## Searching films that contain cobalt for a wanted density of states near the Fermi level

To find a density of states near the Fermi level of 1.28 states/eV per atom within 0.03 states/eV per atom among 12 films that contain cobalt, we calculated the candidates one at a time with PBE in Quantum ESPRESSO 7.5. The mean nearest-neighbour distance of every candidate is already known from earlier calculations:

```
candidate,crystal structure,film,mean nearest-neighbour distance (Å)
CoSbS(100),Pmn2_1,9.1 Å,2.266
CoPd(11-20),R-3m,8.0 Å,2.511
V2CoRuSi2(100),Pmn2_1,7.4 Å,2.307
Ti2CoNiSi2(100),Pmn2_1,5.5 Å,2.377
HfCoSi(110),half-Heusler,8.2 Å,2.378
CoMoSi(001),Pnma,10.4 Å,2.355
CoNiSi4(11-20),R-3m,5.7 Å,2.312
Co2Pd(11-20),CdI2 type,6.6 Å,2.422
Co3NiCu2(100),C2/m,6.2 Å,2.465
CoAuSi4(11-20),R-3m,3.9 Å,2.290
FeCoPd(100),I4mm,5.8 Å,2.445
CoCuAu(0001),–,"13 Å, Au at the surface",2.520
```

The choice is guided by earlier results for films that contain cobalt, where the density of states near the Fermi level is mostly higher when the mean nearest-neighbour distance is larger.

1. Starting with V2CoRuSi2(100), we get 0.83 states/eV per atom.
2. The result is below the target, so the next candidate should have a larger mean nearest-neighbour distance. Co3NiCu2(100), with 2.465 Å, comes out at 1.29 states/eV per atom.

This crystal is the one we were after, and the search ends.